**Density screening of crystals that contain arsenic**

We search 14 crystals that contain arsenic for a density of 3.253 g/cm³ within 0.200 g/cm³, running PBEsol in VASP 6.6.1 on one candidate after another.

Each candidate's mean atomic mass is already known and appears below.

| candidate | mean atomic mass (u) |
|---|---|
| Mg2AsH (P4/mmm) | 31.13 |
| Mn2Cu2BiAs (P4mm) | 86.81 |
| AlIn6As2N5 (R3m) | 66.84 |
| BiAsS4 (I4_1/a) | 68.69 |
| RbAsTe2 (P4/mbm) | 103.90 |
| As2PN5 (Cm) | 31.36 |
| Mn6Ga2Fe6AsP (I-42m) | 56.88 |
| AlGa3As3N (Pmm2) | 59.37 |
| AlIn4As5 (Cm) | 86.09 |
| Al3Ga2AsP4 (Cm) | 41.92 |
| MgAs2O5 (Cmcm) | 31.77 |
| AlGaAsP (P3m1) | 50.65 |
| AlGaB2As4 (P-42m) | 52.25 |
| AlGa2InAsP3 (Ima2) | 56.14 |

Within crystals that contain arsenic, a higher mean atomic mass mostly means a higher density, as earlier results show. This trend steers the selection.

The search begins with AlIn4As5. Its density comes out at 5.284 g/cm³. Too high. The next choice is AlGa3As3N, with a lower mean atomic mass of 59.37 u, and it returns 5.167 g/cm³. That is too high, so the next candidate has a lower mean atomic mass: MgAs2O5, at 31.77 u. It gives 4.455 g/cm³. To bring the value down, we pick a crystal with a lower mean atomic mass, Mg2AsH at 31.13 u. It gives 3.214 g/cm³. This crystal meets the target of 3.253 g/cm³, so the search ends after four runs.